The ionisation energy of MoS2 (P6_3/mmc) depends on the number of layers. We look for the number of layers that gives 5.313 eV, within 0.030 eV. For this we run PBE+D2 calculations in Quantum ESPRESSO 7.5. Structure relaxation was done separately, with PBE+D3(BJ). The runs are limited to 1, 2, 3 and 5 layers.

At 5 layers, the first run gives 5.237 eV. The first run used the setting at one end of the range, and its result was too low. Only settings on one side of it are left. The next run uses 2 layers. It gives 5.426 eV. The runs at 2 layers and 5 layers bracket the target. We try 3 layers, which lies between them. The result is 5.320 eV. The tolerance is met. The search took three runs in total.

The next table collects the runs described so far. They are listed in the order they were made.

\begin{tabular}{lr}
\hline
layers & ionisation energy (eV) \\
\hline
5 & 5.237 \\
2 & 5.426 \\
3 & 5.320 \\
\hline
\end{tabular}